The task is to find which of 12 crystals that contain arsenic has a minimum direct gap of 1.76 eV, within 0.06 eV. We calculate the minimum direct gap for one candidate at a time with PBEsol in FLEUR. The geometries come from an earlier relaxation with PBE.

The table below lists the mean atomic mass of each candidate, which is already known.

```
candidate,mean atomic mass (u)
Ca4BiAsO (I4mm),66
B3SbAs2 (Imm2),51
LiBeAs (P4/nmm),30
Al2AsP (R3m),40
CdSiAs2 (I-42d),73
Al2SbAs (P-4m2),63
AlInAs2 (P-4m2),73
AlGaSbAs (R3m),73
Al2SbAs (R3m),63
CaMg2As2 (P-3m1),48
Al3As2P (I-4m2),44
Al2AsP (P-4m2),40
```

Within crystals that contain arsenic, earlier results link the two properties. Crystals with a higher mean atomic mass mostly have a smaller minimum direct gap, and we pick the next candidate with this in mind.

First we calculate Ca4BiAsO and get 1.22 eV. That is too low, so we move to a crystal with a lower mean atomic mass: B3SbAs2, at 51 u. It gives 1.31 eV. Since the result is too low, the next candidate should have a lower mean atomic mass. We take Al2AsP (R3m) (40 u) and get 2.04 eV. A linear estimate from the last two results points to a mean atomic mass of roughly 44 u. The closest candidate left is Al3As2P, at 44 u, which gives 1.74 eV. This is the crystal we were looking for, so the search stops here.